Ge2SiN4 (Cc): which pressure gives a lattice parameter b of 9.38 Å, to within 0.01 Å? Calculations with PBEsol in Quantum ESPRESSO should answer this. Possible settings for the runs: 0, 4, 8 and 16 GPa only.

At 16 GPa the result is 9.25 Å. The result is too low, and pressure usually shortens the lattice parameters. Moved to 8 GPa accordingly, which gives 9.35 Å. The last two runs, joined by a straight line, meet the target at roughly 5.6 GPa. Using 4 GPa, the nearest available, gives 9.40 Å. Result: no setting found. 4 GPa and 8 GPa bracket the target of 9.38 Å but both miss it by more than the tolerance, and no setting lies between them. Best is 4 GPa (9.40 Å). Linear estimate for the target: about 5.6 GPa.